**Finding a crystal with a given density among crystals of space group I-42m that contain selenium**

Among 15 crystals of space group I-42m that contain selenium, the one with a density of 6.6 g/cm³ is to be found, to within 0.1 g/cm³. The candidates are calculated one at a time in VASP 6.6.1 with PBE. The following table lists the mean atomic mass of each candidate, which is already known.

```
candidate	mean atomic mass (u)
Au3AsSe4	122.7
CaZrAl2Se6	65.9
MnCu2SnSe4	77.1
Ag3AsSe4	89.3
GaInTl2Se4	113.6
Cu3AsSe4	72.7
ZnCu2GeSe4	72.6
Cu2ZnSnSe4	78.4
MnGa2Se4	72.9
ScZn2CuSe4	69.4
BaZrAl2Se6	75.6
GaAuSe2	106.2
Ca2GaCuSe4	66.2
Zn2InAgSe4	83.7
LiZn2InSe4	71.1
```

Earlier results for crystals of space group I-42m that contain selenium show that those with a higher mean atomic mass mostly have a higher density. This is used to guide the choice of the next candidate.

The first candidate is Au3AsSe4, for which a density of 7.7 g/cm³ is obtained.

The result lies above the target. For this reason Ag3AsSe4 is taken next, as its mean atomic mass is lower (89.3 u). A value of 5.5 g/cm³ is obtained.

A linear estimate from the last two results gives a mean atomic mass of about 106.0 u for the target. Among those left, GaAuSe2 is nearest with 106.2 u. It gives 5.2 g/cm³.

With GaAuSe2, the search has moved away from the target, contrary to the rule of thumb. Mean atomic mass is thus only a rough guide, and further candidates are tried. A higher mean atomic mass should bring the value up, so GaInTl2Se4 is chosen, with 113.6 u. Its result is 6.6 g/cm³.

Since the result is close enough to the target, 6.6 g/cm³, this crystal is taken as the answer.